Finding a crystal with a wanted volume per atom among crystals of space group Pmmn

Using PBE in VASP, I calculated the volume per atom for one candidate at a time, to find which of 12 crystals of space group Pmmn reaches 16.81 Å³ within 0.30 Å³. The mean atomic mass is already known for every candidate and is listed below:

| candidate | mean atomic mass (u) |
|---|---|
| LaIn6Co2Ni | 100.44 |
| Ag3Sn | 110.58 |
| Lu2NiPdGe2 | 110.05 |
| CaTi2O5 | 26.98 |
| Zr3Cr2Ga6 | 72.36 |
| ZrHfSi2 | 81.47 |
| Ni6Mo2P3 | 57.91 |
| Cr2Ni6As3 | 61.90 |
| KCo3Sn3 | 81.72 |
| V3Cr2Ga6 | 61.38 |
| ScInN2 | 46.95 |
| Zr3Ga6Co2 | 73.63 |

To choose the next candidate, I relied on earlier results for crystals of space group Pmmn: those with a higher mean atomic mass mostly show a larger volume per atom. The first candidate was Ni6Mo2P3, for which the volume per atom came out as 11.73 Å³. That is too low, so I took a crystal with a higher mean atomic mass next: LaIn6Co2Ni, with a mean atomic mass of 100.44 u. It gave 20.65 Å³. The last two results, taken on a straight line, point to a mean atomic mass of about 82.13 u. With 81.72 u, KCo3Sn3 comes nearest of the remaining candidates, and its result was 19.65 Å³. This value is too high. A lower mean atomic mass was called for, so I chose V3Cr2Ga6, at 61.38 u, which gave 14.39 Å³. A straight line through the last two results puts the target at a mean atomic mass of about 70.74 u. Of the candidates left, Zr3Cr2Ga6 comes nearest, at 72.36 u, and it gave 16.65 Å³. The search can stop here, as this crystal matches the target value, 16.81 Å³.